### Finding the biaxial strain in the (001) plane at which HgI (I4/mmm) reaches a given minimum direct gap

In this exercise we look for the biaxial strain in the (001) plane at which HgI (I4/mmm) has a minimum direct gap of 2.83 eV, within 0.01 eV. The calculations are done with DD-r2SCANH in VASP 6.6.1. The crystal structures used here had been relaxed beforehand with another method, HSE06+D3. Only the settings -3, -2, -1 and 0 % are open to calculation, so the search proceeds over this list alone.

At 0 %, the starting point, the result is 2.88 eV. The value from the first run, made at an extreme setting, is too high. Because no setting lies further out on that side, the search must turn toward the others, and the next run, with -1 %, gives 2.83 eV. This is within the tolerance of the target, so the search ends here.